We seek the pressure that brings the mean nearest-neighbour distance of Al3As2P (P3m1) to 2.3842 Å. The tolerance is 0.0020 Å. Calculations use PBEsol in VASP. Calculations are available only at 0, 1, 2, 3 and 4 GPa.

The first run, at 1 GPa, gives 2.4026 Å. So far the value is too high. The next setting is 2 GPa, chosen because pressure usually brings the atoms closer together. It gives 2.3932 Å. A straight line through the last two points meets the target near 3.0 GPa. We take 3 GPa, the nearest setting, which gives 2.3843 Å. This meets the target of 2.3842 Å: at 3 GPa, the value is 2.3843 Å. The search took three runs.